Which biaxial strain in the (001) plane gives AlCuTe2 (I-42d) the wanted in-plane stress

I looked for the biaxial strain in the (001) plane that brings the in-plane stress of AlCuTe2 (I-42d) to -1.2 GPa, within 0.2 GPa, using PBEsol in VASP and trying one setting after another. I should add that I can only run the calculations at -3, -1.5, +1.5 and +3 % and at nothing in between.

The first run, at -3 %, gave -2.3 GPa.

Since the value was too low and more stretching needs more tensile stress, the sensible next step was -1.5 %. It gave -1.1 GPa.

Since this lies within the tolerance, the search was complete after two runs.